We want the density of TiPtGe (half-Heusler) to come to 10.663 g/cm³, within 0.030 g/cm³, by changing the pressure. Calculations with LDA in GPAW 26.7.0 show when it does. Only the settings 0, 3, 6 and 12 GPa are available for runs.

A first run at 0 GPa gives 10.351 g/cm³. The current value is too low. Since pressure raises the density, we choose 6 GPa, and the result is 10.681 g/cm³. That is close enough to the target of 10.663 g/cm³, and we are done after two runs. Between the runs, exactly 10.663 g/cm³ would lie at about 5.67 GPa, by interpolation.